Searching crystals of three elements for a wanted minimum direct gap

Here it is shown how one of 11 crystals of three elements can be found with a minimum direct gap within 0.10 eV of 1.85 eV. Each calculation is made with PW91 in SIESTA 5.4.2 and covers a single candidate. Before these calculations, the crystal structures had been relaxed with PBEsol.

The table below gives the known mean atomic mass of all candidates.

```
candidate  structure  mean atomic mass (u)
Li4BrCl3      P4/mmm                 26.75
SiGe3O8         P2/m                 31.16
Si3PbC4           Cm                 42.44
GaInN2        Pmc2_1                 53.14
SiPbC2          P3m1                 64.83
KSbO2           R-3m                 48.21
Ti3SnO8          R-3                 32.53
HfMoO5            Pm                 50.63
TaCuS3          Pnma                 68.14
Mg4ZnO5         R-3m                 24.26
LiAlO2      P4_12_12                 16.48
```

For crystals of three elements, the mean atomic mass and the minimum direct gap have mostly moved in opposite directions in earlier results: a higher mean atomic mass went with a smaller minimum direct gap. The next candidate is chosen on this basis.

The search is started with Si3PbC4. Its minimum direct gap comes out as 1.67 eV. A lower mean atomic mass should bring the value up, so SiGe3O8 is chosen, with 31.16 u. Its result is 1.88 eV. This crystal is therefore the one that was looked for, and the search is complete.